We search 12 crystals of space group C2/m for a crystal whose band gap is 1.659 eV to within 0.100 eV. Each candidate is calculated separately with HSE06@PBE, using GPAW. The structures were not relaxed with the method used for these calculations. They come from an earlier relaxation with PBEsol.

For all candidates, the mean atomic mass is known in advance:

| candidate | mean atomic mass (u) |
|---|---|
| La8TeSe2SO8 | 78 |
| Ge2OF5 | 32 |
| Mg5ZnS6 | 32 |
| AlGaAg2O4 | 47 |
| TaNbO5 | 51 |
| Mg2CdO3 | 35 |
| Mg5ZnSe6 | 55 |
| Li2CdGeO4 | 33 |
| Mg5ZnO6 | 24 |
| InSbOF5 | 43 |
| Sr3Nb4Pb3S16 | 68 |
| Mg8ZnCdO10 | 27 |

For crystals of space group C2/m, earlier results suggest that the band gap is mostly smaller where the mean atomic mass is higher. We use this as a guide.

1. The first candidate is Mg5ZnS6, and its band gap comes out as 2.916 eV.
2. Because the last result is too high, the next choice is AlGaAg2O4, a crystal with a higher mean atomic mass (47 u). It gives 1.643 eV.

This matches the target of 1.659 eV within the tolerance, so this crystal is the one we were looking for, found after two runs.